Tuning the band gap of KMgF3 (cubic perovskite) by pressure

We seek the pressure at which KMgF3 (cubic perovskite) has a band gap of 7.7 eV, to within 0.1 eV. The band gap is calculated with PBEsol using VASP. Consider only 0, 3, 6 and 9 GPa, since runs at any other setting are not possible here.

The first run, at 0 GPa, gives 7.1 eV.

The first value is too low, and it was obtained at an end of the range. Only one direction is left. Setting 3 GPa gives 7.4 eV.

A linear estimate based on the last two runs gives about 6.0 GPa. At 6 GPa, the nearest available setting, the result is 7.7 eV.

The tolerance is satisfied, and the search is complete.